For GaAl3N4 (Pm), I searched for the biaxial strain in the (010) plane that gives a minimum direct gap of 3.13 eV within 0.03 eV, using calculations with PBEsol in VASP. My calculations are limited to the settings -2, -1, 0, +1 and +2 %.

I began with a run at 0 %, which gave 3.50 eV. With the value too high and only one point so far, I needed a second run to see the trend. At -1 % I got 3.56 eV.

Since the value moved away from the target, I turned around and tried +1 %, which gave 3.31 eV. From a linear estimate based on the last two runs, the target should be at about +2.4 %. I ran the closest available setting, +2 %, and got 3.11 eV. The result is within the tolerance, which ended the search after four runs.

I have collected every run in the following table, keeping the order in which they were done.

| strain (%) | minimum direct gap (eV) |
|---|---|
| 0 | 3.50 |
| -1 | 3.56 |
| 1 | 3.31 |
| 2 | 3.11 |